The maximum atomic spin moment of ZrTiCr2Fe2 (Amm2) should come to 0.87 μB, within 0.02 μB. The biaxial strain in the (010) plane that achieves this is sought with PBE in the unnamed code. Runs are possible only at -3, -2, -1 and 0 %.

At 0 %, the first result is 1.34 μB.

Already at an end of the range, the first run gave a value that is too high. That leaves settings on one side only. Next is -1 %, which gives 1.22 μB.

The change helped but did not suffice. At -2 %, further along, the value is 1.05 μB.

Drawing a straight line through the last two results puts the target at about -3.1 %. The run at -3 %, the nearest setting, gives 0.86 μB.

This lies within the tolerance. Done in four runs.